Using Quantum ESPRESSO with PBEsol, we search for the strain along [0001] under uniaxial stress at which the mean nearest-neighbour distance of Cu3SeS2 (P-6m2) equals 2.242 Å to within 0.001 Å. We are restricted here to a fixed set of settings, namely -2.4, -1.2, 0, +1.2 and +2.4 %.

Our starting point is 0 %. There the result is 2.237 Å. The result is too low. Physics helps with the next choice here: stretching a crystal usually moves its atoms apart. Following this, we move to +2.4 %, which gives 2.248 Å. By a linear estimate through the last two runs, the target lies near +1.1 %. The run at +1.2 %, the nearest available setting, gives 2.242 Å. Since this falls within the tolerance, the search ends after three runs.

For reference, here are all of these runs again, in the order in which they were made.

| strain (%) | mean nearest-neighbour distance (Å) |
|---|---|
| 0 | 2.237 |
| 2.4 | 2.248 |
| 1.2 | 2.242 |